Out of 16 crystals that contain phosphorus, the goal is one with a volume per atom of 9.5 Å³, within 0.6 Å³. Candidates are calculated one after another with rSCAN in VASP 6.6.1.

The mean atomic mass of each candidate, known in advance, is listed here.

```
candidate      structure  mean atomic mass (u)
TaCr2WP4            Amm2                  74.1
Al3GaAs2P2           R3m                  45.3
Al5As2P3           I-4m2                  37.8
WMoSb2P2              Cm                  97.5
LiCdP       half-Heusler                  50.1
AlGa2P3             Imm2                  43.2
SiPbP2             I-42d                  74.3
AlBP2              P-4m2                  24.9
AlGaBiP             Pmm2                  84.2
Al2AsP            P4/mmm                  40.0
P3N5                Imm2                  20.4
Ga4As3P             Amm2                  66.8
Ga3In2Sb4P           R3m                  95.7
AlInP2              P3m1                  50.9
AlGaInP3            P3m1                  50.7
BP           zinc blende                  20.9
```

Earlier results for crystals that contain phosphorus show that those with a higher mean atomic mass mostly have a larger volume per atom. That is a useful guide when choosing the next candidate. First up is AlInP2, with a volume per atom of 22.9 Å³. To bring the value down, the next candidate needs a lower mean atomic mass. That is P3N5, with 20.4 u, which gives 9.3 Å³. So this crystal is the one, found after two runs.